Finding the pressure that gives NiAs (NiAs type) the wanted basal-plane Drude plasma energy

Let's find which pressure brings the basal-plane Drude plasma energy of NiAs (NiAs type) to 6.497 eV, within 0.010 eV. The calculations use PBE in VASP. The set of possible runs is limited to 0, 2.5, 5 and 10 GPa.

The first run, at 0 GPa, gives 6.346 eV. So the opening run was at the edge of the range, and it gave too low a value. There is no room to go further out, which means every remaining candidate is on one side. We take 5 GPa next and get 6.494 eV. This result is within the tolerance, which ends the search.